**Looking through crystals that contain oxygen for the right density**

Among 11 crystals that contain oxygen, we looked for a crystal whose density came to 4.49 g/cm³, to within 0.08 g/cm³, running SevenNet-0+D3(BJ) in SevenNet for one candidate at a time.

What we knew going in was the mean atomic mass of each candidate, shown below.

| candidate | structure | mean atomic mass (u) |
|---|---|---|
| BaSrZr2O6 | Fm-3m | 50.34 |
| HfSiO4 | F222 | 45.10 |
| CO2 | P3_221 | 14.67 |
| MgZnSi2O6 | R3 | 24.18 |
| MgNb2O6 | P2_12_12 | 34.01 |
| KLaHf2O6 | Pmm2 | 63.10 |
| YAlO3 | P3m1 | 32.78 |
| Ba2ZrTiO6 | Pmm2 | 50.97 |
| SrCaZr2O6 | Amm2 | 40.61 |
| LaTaSi2O8 | I-4m2 | 42.00 |
| BaLa2ZrO6 | P2_1/c | 60.24 |

The choice was guided by earlier results for crystals that contain oxygen, where those with a higher mean atomic mass mostly also had a higher density.

The search began with MgNb2O6, at 4.89 g/cm³. The value was too high. Next came YAlO3, a crystal with a lower mean atomic mass (32.78 u), and it gave 4.66 g/cm³. It was too high, so we went for a crystal with a lower mean atomic mass. That was MgZnSi2O6, at 24.18 u, and it came out at 4.48 g/cm³. This was the crystal we wanted, so we stopped there.